At which shear strain between [0001] and [11-20] does the minimum direct gap of Al4AsP3 (R3m) come to 2.337 eV, within 0.010 eV? To answer this, r2SCAN calculations are run in VASP at several settings. Before these calculations, the structures had been relaxed with a different method, PBE. Runs are available only at the following settings: 0, +1.5, +3 and +4.5 %.

The starting point is 0 %, and the result there is 2.621 eV. The first run used the setting at one end of the available range, and its result was too high. Only settings on one side of it remain, so the next run uses +3 %, which gives 2.460 eV. From the last two runs, a linear estimate puts the target at about +5.3 %. The run is made at +4.5 %, the nearest available setting, and gives 2.342 eV. The search is complete after three runs, because this value is within the tolerance.